# Picking a crystal from crystals that contain titanium by its formation energy

In this example we had 12 crystals that contain titanium and wanted to find one with a formation energy of −0.508 eV/atom, within 0.100 eV/atom. We calculated the formation energy with PBE in VASP, one candidate at a time. For each candidate, the volume per atom was available from earlier calculations, and we gathered these values into the table below.

| candidate | volume per atom (Å³) |
|---|---|
| Ti3Co3Si2Ge (P-6) | 13.23 |
| TiTaVC (R3m) | 13.86 |
| Zr2HfTiO8 (P-1) | 12.36 |
| Ti4FeSiB (Cmc2_1) | 13.48 |
| TiNbV2O8 (Pmmm) | 10.75 |
| TiCo2Bi (Heusler) | 15.10 |
| Ti2N (I4_1/amd) | 12.73 |
| TiNbFe4 (F-43m) | 12.92 |
| TiWSiC (R3m) | 13.16 |
| TiAlNiIr (P4mm) | 13.72 |
| ZrTiO4 (P4/mmm) | 10.33 |
| Ti2MnB6 (R-3m) | 8.34 |

Among crystals that contain titanium, a larger volume per atom had mostly gone together with a higher formation energy in earlier results. This pattern helped us decide which candidate to try.

1. As the first candidate we took TiNbFe4. The result was −0.223 eV/atom.
2. The result was above the target. We therefore picked Zr2HfTiO8, with a smaller volume per atom of 12.36 Å³, and got −3.336 eV/atom.
3. From a linear estimate through the last two points, the target lay near a volume per atom of 12.87 Å³. The nearest candidate left was Ti2N, with 12.73 Å³. Its result was −1.317 eV/atom.

After three runs, the search ended without finding the crystal. The results, together with the rule we followed, put its volume per atom between 12.73 Å³ and 12.92 Å³. None of the remaining candidates lay in that window. The nearest value we obtained was −0.223 eV/atom, for TiNbFe4.